# Tuning the uniaxial stress of SiO2 (rutile) by strain along [001] under uniaxial stress

To establish the strain along [001] under uniaxial stress that gives SiO2 (rutile) a uniaxial stress of 7.0 GPa, within 2.0 GPa, a series of PBE calculations is run in VASP 6.6.1. Calculations are available only at -3, -1.5, +1.5 and +3 %.

At -1.5 %, the starting point, the calculation gives -9.1 GPa.

More stretching needs more tensile stress, as is known. As the value so far is too low, the search continues with +3 %, which produces 15.7 GPa.

A straight line through the two most recent results suggests the target near +1.4 %. The closest available setting is at +1.5 %, and there the value is 8.3 GPa.

The result meets the target of 7.0 GPa within the tolerance, so the search stops after three runs.

All runs are listed in the following table in the order of their execution.

| strain (%) | uniaxial stress (GPa) |
|---|---|
| -1.5 | -9.1 |
| 3 | 15.7 |
| 1.5 | 8.3 |